Estimated Vickers hardness of crystals that contain silicon and selection of a candidate

For 8 crystals that contain silicon, the task is to find one whose estimated Vickers hardness equals 5.46 GPa within 0.06 GPa, by calculating the estimated Vickers hardness of single candidates in tblite with GFN1-xTB. The bulk modulus of each candidate is known from earlier calculations and is listed below.

| candidate | structure | bulk modulus (GPa) |
|---|---|---|
| Si7GeSnC7 | P3m1 | 172.54 |
| Si7Ge5 | P3m1 | 77.63 |
| Si7Sn | P-4m2 | 81.31 |
| SiGe7 | P3m1 | 69.03 |
| Si3Ge2SnC2 | P3m1 | 98.80 |
| Si5Sn | Cmc2_1 | 72.21 |
| SiGe3 | P-4m2 | 72.88 |
| Si5Sn3 | P-4m2 | 71.80 |

For crystals that contain silicon, earlier results indicate that the estimated Vickers hardness is mostly higher where the bulk modulus is higher. The candidates are chosen on this basis.

The search begins with Si3Ge2SnC2, giving 5.84 GPa.

To bring the value down, the search moved to a lower bulk modulus: Si7Sn, with 81.31 GPa, gave 5.83 GPa.

As the last result is too high, SiGe3, with a lower bulk modulus (72.88 GPa), was calculated next and gave 5.45 GPa.

The result lies within the tolerance, and the crystal is taken as the one that was looked for.